## Searching among crystals that contain gallium for a crystal with a chosen mean nearest-neighbour distance

Which of 10 crystals that contain gallium has a mean nearest-neighbour distance of 2.460 Å, to within 0.030 Å? The mean nearest-neighbour distance is calculated for one candidate after another with HISS in the unnamed code. Below, each candidate is listed with its known mean atomic mass.

| candidate | structure | mean atomic mass (u) |
|---|---|---|
| GaIn6As7 | R3 | 91.65 |
| GaN | wurtzite | 41.87 |
| GaSb | rock salt | 95.74 |
| GaAs | rock salt | 72.32 |
| AlGa4InN6 | Cmmm | 42.06 |
| GaBi | rock salt | 139.35 |
| GaP | rock salt | 50.35 |
| GaN | rock salt | 41.87 |
| GaIn6P7 | R3 | 69.68 |
| GaIn6Sb7 | R3 | 115.07 |

Guiding the choice is a rule from earlier results for crystals that contain gallium: a higher mean atomic mass mostly comes with a larger mean nearest-neighbour distance. A first calculation on AlGa4InN6 yields 2.057 Å. Since the result is too low, GaAs is chosen next for its higher mean atomic mass of 72.32 u, and it gives 2.651 Å. Next, GaIn6P7 is chosen, since its mean atomic mass of 69.68 u lies nearest to the 62.59 u given by a straight line through the last two results. It gives 2.473 Å. This crystal is the one that was looked for, and the search ends here.